### Which value of the biaxial strain in the (001) plane gives Ga3AlN4 (Pm) the wanted mean nearest-neighbour distance

This section finds the biaxial strain in the (001) plane that gives Ga3AlN4 (Pm) a mean nearest-neighbour distance of 1.906 Å, within 0.002 Å. All runs used PET-OMAD-S as implemented in UPET. Only -3, -2, -1 and 0 % are available as settings for the runs.

A first calculation at 0 % yields 1.919 Å. It is known that stretching a crystal usually moves its atoms apart. The result so far was too high, so the next setting was -2 %. This gave 1.903 Å. The target lies between the results at -2 % and 0 %. The next run is at -1 %, between the two. It gives 1.912 Å. The search ended without a setting that meets the tolerance. The results for the neighbouring settings -2 % and -1 % bracket the target of 1.906 Å, yet both miss it. -2 % comes closest, at 1.903 Å. A linear fit between the two points crosses the target at about -1.7 %.